### Pressure needed to reach a target band gap for TiSiO4 (P-3m1)

Goal: find the pressure at which TiSiO4 (P-3m1) has a band gap of 3.21 eV within 0.01 eV, using LDA calculations in SIESTA 5.4.2. Relaxation of the structures had been done with r2SCAN ahead of these runs. Sampling is restricted to 0, 2, 4, 6 and 8 GPa, with nothing in between.

First run: 0 GPa, giving 3.18 eV.

Too low: that was the outcome of the first run, made at the end of the available range. With the search now confined to one side, 2 GPa is tried next and gives 3.21 eV. The target of 3.21 eV is met within the tolerance, and the search is complete after two runs.